Suppose we need the density of Mg2CdHgTe4 (Cm) to be 5.106 g/cm³, to within 0.009 g/cm³. At which biaxial strain in the (010) plane does that happen? Calculations with PBE in VASP 6.6.1 can tell us. Before you choose, check which settings are available. The calculations exist only for -1, 0, +1 and +2 %.

Our first try is at -1 %, and it gives 5.161 g/cm³. So far the value is too high. Since stretching a crystal usually lowers its density, the next setting should lie on the side this points to, so we try 0 %. It gives 5.103 g/cm³. That is within the tolerance of the target, so the search is finished.